**Search among crystals that contain yttrium for a target elastic constant C33**

Among 13 crystals that contain yttrium, we looked for an elastic constant C33 of 232.08 GPa to within 10.00 GPa, calculating one candidate at a time with MACE-MPA-0 in MACE.

The table below lists the volume per atom of each candidate, taken from earlier calculations.

```
candidate      structure  volume per atom (Å³)
Y2ScGaN4            R-3m                12.594
YZnPt               I4mm                19.777
YAgPt2O4          I4/mmm                13.515
LiYSO               P3m1                18.121
LaYBr3Cl3            P-6                28.211
KYMgN2             P-4m2                21.086
Y2InPb5           I4/mmm                28.524
YMn6Si2Ge2Sn2     P6/mmm                15.391
YSc4N5              I4/m                12.244
BaYAg2O5          P4/mmm                15.095
Y2ZnRh            P4/mmm                21.529
YB5C                P4mm                 9.625
YAuO2               R-3m                17.083
```

Earlier results for crystals that contain yttrium showed that those with a larger volume per atom mostly have a lower elastic constant C33. This guided the choice of candidates.

1. For YAgPt2O4, the first candidate, the result was 497.04 GPa.
2. This was too high, so a crystal with a larger volume per atom came next: Y2ZnRh, whose volume per atom is 21.529 Å³. It gave 110.58 GPa.
3. Joining the last two results by a straight line gave a volume per atom of about 19.009 Å³. We took YZnPt, the nearest remaining candidate at 19.777 Å³, and got 151.91 GPa.
4. A straight line through the last two results put the target at a volume per atom of about 16.379 Å³. The nearest remaining candidate was YAuO2 (17.083 Å³), which gave 226.40 GPa.

The result was within the tolerance, and the search ended with this crystal.